Finding the number of layers that gives GaInS2 (P6_3mc) a desired band gap

For GaInS2 (P6_3mc), we searched for the number of layers that brings the band gap to 2.425 eV, allowing a deviation of 0.070 eV, using r2SCAN+D3(BJ) as implemented in VASP. Runs are available at 1, 2, 3 and 4 layers and at no other settings.

At 3 layers, the starting point, the result is 1.482 eV.

The result is below the target, but from one run the direction to take is unclear. A run at 2 layers gives 1.872 eV.

The direction was right, but the step was too small. A run at 1 layer gives 2.442 eV.

The result falls within the tolerance, so this setting is the one we keep.